For NiPd2PtSi4 (Pm), the biaxial strain in the (001) plane is sought at which the strain normal to the plane equals −0.69 %, within 0.20 %. Calculations with PBEsol, carried out in VASP 6.6.1, provide the answer. Calculations can be performed only at the following settings: -1.5, -0.75, +0.75 and +1.5 %.

The initial run is made at −1.5 %. It gives 1.64 %. The next run uses +0.75 % and gives −0.79 %. This setting was chosen because the value so far was too high, and a crystal that is stretched in a plane usually gets thinner across it. This value lies within the tolerance, so no further runs are needed. If one interpolates between the runs, the setting for exactly −0.69 % is about +0.657 %.